## Finding the thickness of a film with (10-10) faces that gives CdS (wurtzite) a chosen minimum direct gap

For CdS (wurtzite), I searched for the thickness of a film with (10-10) faces that gives a minimum direct gap of 2.838 eV within 0.020 eV, using calculations with PBE0@PBE in GPAW 26.7.0. All structures were taken from an earlier relaxation with PBE. The settings available to me were 7.3, 10.9, 14.5 and 18.2 Å, and no others.

I began with a run at 10.9 Å, which gave 2.983 eV.

The first result was too high. To see which direction would bring it down, I also calculated at 7.3 Å and got 3.160 eV.

The last step went the wrong way, so I went to 14.5 Å on the other side. This gave 2.886 eV.

The last step went the right way but not far enough, so I went further on to 18.2 Å. This gave 2.826 eV.

Since this lies within the tolerance, I took it as the final result and stopped.